The question now is which of 10 elemental crystals has an elastic constant C11 of 259.1 GPa, to within 10.0 GPa. I calculate the elastic constant C11 with optB86b-vdW in VASP 6.6.1, one candidate at a time.

From earlier calculations I already know the mean nearest-neighbour distance of each candidate:

| candidate | structure | mean nearest-neighbour distance (Å) |
|---|---|---|
| Pd | hcp | 2.7395 |
| W | bcc | 2.7391 |
| Ta | bcc | 2.8561 |
| Ag | bcc | 2.8185 |
| Ag | fcc | 2.8913 |
| Au | fcc | 2.9136 |
| In | bcc | 3.2654 |
| Ti | bcc | 2.7908 |
| Pt | fcc | 2.7922 |
| Sn | diamond | 2.8559 |

For elemental crystals, I know from earlier results that the elastic constant C11 mostly falls as the mean nearest-neighbour distance rises. Where I need a lower elastic constant C11, I pick a candidate whose mean nearest-neighbour distance is larger.

1. My first choice is Ag (fcc), with a result of 129.9 GPa.
2. The value falls short, so I look for a smaller mean nearest-neighbour distance and pick Pd, at 2.7395 Å. Its result is 252.9 GPa.

That is within the tolerance, so this is the crystal I was looking for.